How the biaxial strain in the (0001) plane sets the volume per atom of SiC (wurtzite)

At what biaxial strain in the (0001) plane does the volume per atom of SiC (wurtzite) reach 10.569 Å³, to within 0.030 Å³? Calculations with PET-OMAD-S in UPET answer the question. Only certain settings are open to the calculations here, namely 0, +1, +2 and +3 %.

The opening run is made at 0 % and returns 10.356 Å³. At this point the value is too low. It is well established that stretching a crystal usually gives it more volume, so +1 % is the sensible next step. It gives 10.553 Å³. This falls within the tolerance of the target, and the search ends after two runs.